The goal is an in-plane stress of −0.6 GPa for SnS (Pnma), give or take 0.1 GPa. The question is what biaxial strain in the (001) plane gets there. We use HSE06 calculations in the unnamed code to find out. Runs were possible at a fixed set of settings only. These were -3, -1.5, +1.5 and +3 %.

The first run is at +1.5 %. It gives 0.5 GPa.

The current value is too high. Here the physics helps, since more stretching needs more tensile stress. The next setting is therefore −3 %. It gives −1.3 GPa.

A linear estimate puts the target at roughly −1.2 %. We try −1.5 %, the nearest setting, and get −0.6 GPa.

That meets the target of −0.6 GPa, so the search is over.